**Target shear modulus across crystals that contain lithium**

One at a time, 12 crystals that contain lithium are calculated with SevenNet-l3i5 in SevenNet until one reaches a shear modulus of 52 GPa, within 3 GPa. Earlier calculations provide these formation energies for the candidates:

```
candidate            formation energy (eV/atom)
LiMg (CsCl type)                         -0.056
Li16Sb2N8O (R-3)                         -0.606
LiPd (CsCl type)                         -0.434
Li2TaNbSe6 (R3)                          -0.774
LiInSe2 (P-4m2)                          -0.881
LiLaTa2O6 (P4/mmm)                       -2.711
Li4VMnCo2P4 (I-42m)                      -0.674
Li2TaNbO6 (Pmm2)                         -2.529
LiTaO3 (R-3c)                            -2.695
LiZr4CuS8 (F-43m)                        -1.427
LiGa2CuSe4 (I-4)                         -0.697
LiNbO3 (R-3c)                            -2.448
```

Within crystals that contain lithium, earlier results indicate that the shear modulus is mostly lower where the formation energy is higher. This guides which candidate comes next. First calculated is LiMg: 8 GPa. Since the result lies below the target, LiNbO3 comes next, with a lower formation energy of -2.448 eV/atom. Its value is 80 GPa. The last two results, joined by a straight line, place the target at a formation energy of about -1.518 eV/atom. LiZr4CuS8, at -1.427 eV/atom, is nearest and gives 19 GPa. The search closes here. From the results and the rule used to pick candidates, the wanted formation energy lies between -2.448 eV/atom and -1.427 eV/atom, and none of the untried crystals has a value in that range. Closest so far: LiNbO3, with 80 GPa.